Problem: at which biaxial strain in the (0001) plane does the in-plane stress of MgSiO3 (R-3) reach -18.133 GPa, within 2.000 GPa? Calculations with PBE in SIESTA 5.4.2 answer this. Only the following settings are available for calculation: -3, -1.5, +1.5 and +3 %.

A first calculation at +1.5 % returns 7.342 GPa. The last result is too high, and more stretching needs more tensile stress. Accordingly, -3 % is tried next. It yields -16.935 GPa. The deviation from the target -18.133 GPa is within the tolerance. The search ends here.